**Finding the biaxial strain in the (111) plane that gives ScS (rock salt) the wanted volume per atom**

The task here is to find the biaxial strain in the (111) plane at which ScS (rock salt) has a volume per atom of 17.20 Å³, allowing 0.02 Å³ either way. The calculations use PBEsol in the unnamed plane-wave code. For this question, I am limited to 0, +1, +2 and +3 %.

My first run is at +3 %. The result is 17.52 Å³.

My result is too high at this point. Since stretching a crystal usually gives it more volume, the next setting should be +1 %. It gives 17.20 Å³.

This result lies within the tolerance of the target value, so no further run is needed.